Among 10 crystals of four elements, I searched for the one whose bulk modulus is 195.88 GPa, with a tolerance of 5.00 GPa. I calculated the bulk modulus for each candidate in turn using HSE12s in the unnamed plane-wave code. From earlier calculations, I already knew the volume per atom of each candidate. These values are listed here:

| candidate | volume per atom (Å³) |
|---|---|
| AlGaCu2O4 (R-3m) | 10.334 |
| Ga2Cu2Te3S (C2) | 25.346 |
| AlGaAu2O4 (R-3m) | 11.428 |
| AlGaAg2O4 (R-3m) | 11.378 |
| YScAg2S4 (Cmm2) | 20.608 |
| Ga2Cu2TeS3 (C2) | 21.013 |
| GaCuTeS (Cc) | 23.051 |
| LiCoIrSi (F-43m) | 10.889 |
| In8CoCuPd2 (I4/mmm) | 20.993 |
| Al4Co2AgRu (I4/mmm) | 12.650 |

Among crystals of four elements, a larger volume per atom mostly goes with a lower bulk modulus, according to earlier results. This helped me decide which candidate to try.

For GaCuTeS, the first candidate, I got a bulk modulus of 61.64 GPa. Since the result was below the target, I moved to a smaller volume per atom and tried LiCoIrSi (10.889 Å³), which gave 223.10 GPa. The straight line through the two most recent results meets the target at a volume per atom of about 12.939 Å³. The nearest candidate still left was Al4Co2AgRu (12.650 Å³), which gave 181.98 GPa. A straight line through the last two results puts the target at a volume per atom of about 12.055 Å³. Of the candidates left, AlGaAu2O4 (11.428 Å³) comes nearest, and it gave 193.66 GPa. This crystal matches the target of 195.88 GPa within the tolerance, which ended my search.